Goal: find the biaxial strain in the (0001) plane at which BiSbTeSe2 (R3m) has a minimum direct gap of 0.791 eV, give or take 0.008 eV. Method: r2SCAN+D3(BJ) in VASP. For this check, the available settings are -1.5, -0.75, 0, +0.75 and +1.5 %, so the answer has to come from one of those.

Run 1 at -1.5 % comes out at 0.865 eV. First run: an extreme setting, and the value is too high. There is nothing further out in that direction, so the search moves the other way. -0.75 % gives 0.829 eV.

Drawing a straight line through the last two results puts the target near +0.04 %. I ran the nearest setting, 0 %, and got 0.786 eV. That is within the tolerance, so the search stops here.